**Search among crystals of space group P-62m for a specified maximum zone-centre phonon frequency without LO shift**

Among 8 crystals of space group P-62m, a crystal with a maximum zone-centre phonon frequency without LO shift of 229 cm⁻¹ (tolerance 10 cm⁻¹) is sought. Candidates are calculated one after the other with PBEsol using VASP 6.6.1.

For each candidate, the bulk modulus from earlier calculations is given in the table below.

\begin{tabular}{lr}
\hline
candidate & bulk modulus (GPa) \\
\hline
SrP & 48.79 \\
NaCaP & 45.46 \\
SrAs & 43.65 \\
NaSrSb & 31.34 \\
Ti3Co3Si2Ge & 195.57 \\
Ta2WN3 & 343.20 \\
ZrPdSi & 174.57 \\
SrSb & 35.26 \\
\hline
\end{tabular}

Among crystals of space group P-62m, those with a higher bulk modulus have mostly been found to have a higher maximum zone-centre phonon frequency without LO shift as well. The choice is guided accordingly. The search is begun with Ta2WN3, for which 679 cm⁻¹ is obtained. As the value lies above the target, NaCaP is selected, having a lower bulk modulus of 45.46 GPa. It gives 292 cm⁻¹. Too high a value calls for a lower bulk modulus, and NaSrSb, with 31.34 GPa, is calculated next, yielding 201 cm⁻¹. The value falls short of the target. Next, SrAs is chosen for its higher bulk modulus (43.65 GPa), and 229 cm⁻¹ is obtained. The crystal looked for is thus identified, its result matching the target of 229 cm⁻¹.